Here the question is which of 9 crystals that contain germanium reaches a volume per atom of 11.53 Å³, within 0.40 Å³. The candidates are calculated with PBE in the unnamed plane-wave code, one at a time.

The mean atomic mass is already known for every candidate and is listed in the table below.

```
candidate         mean atomic mass (u)
Ni3PtSiGe3 (Pm)                     77
Zr2HfGeO8 (Pmm2)                    47
GePb3C2 (P3m1)                     120
TiSiGe (Pnma)                       50
GePb3TeSe3 (Cm)                    132
Ti2Ge2TeO (P4mm)                    64
GeSn2C (Cm)                         81
Ni2SiGe (Pmc2_1)                    55
GeSn2N4 (R3m)                       52
```

Among crystals that contain germanium, earlier results show a general pattern: where the mean atomic mass is higher, the volume per atom is mostly larger as well. This helps guide the search. For the first candidate, Ti2Ge2TeO, the volume per atom is 16.96 Å³. This is too high, so a crystal with a lower mean atomic mass comes next: Zr2HfGeO8, with 47 u. It gives 11.30 Å³. This matches the target within the tolerance, so this crystal is the one we were looking for.